Which of 13 crystals that contain rhodium has a transverse speed of sound of 1.65 km/s, within 0.03 km/s? To find out, I calculated the transverse speed of sound with SevenNet-0 in SevenNet for one candidate after another.

The table below gives the known mean atomic mass of every candidate.

```
candidate           mean atomic mass (u)
InRh (CsCl type)                   108.9
Co2Rh (CdI2 type)                   73.6
Co3Rh (Cu3Au type)                  69.9
Ni2PtRh2Ru (C2/m)                  103.2
TiNbRhMo (F-43m)                    84.9
Fe2Ni5Rh (Pmmm)                     63.5
Rh2W (Cmcm)                        129.9
Co7Rh3Ru2 (P321)                    77.0
CoRh (WC type)                      80.9
MnZnNiRh (Pmmm)                     70.5
Nb6CoRh (Pm-3)                      89.9
LiLuRhSb (F-43m)                   101.6
RhSb3 (Im-3)                       117.0
```

I chose candidates using a trend from earlier results for crystals that contain rhodium. Within this group, a higher mean atomic mass is mostly accompanied by a lower transverse speed of sound.

I calculated CoRh first. The result was 2.32 km/s.

Since the result was too high, the next candidate needed a higher mean atomic mass. I chose RhSb3, with 117.0 u, and got 1.66 km/s.

The value is close enough to 1.65 km/s, so this crystal is the one I wanted, found after two runs.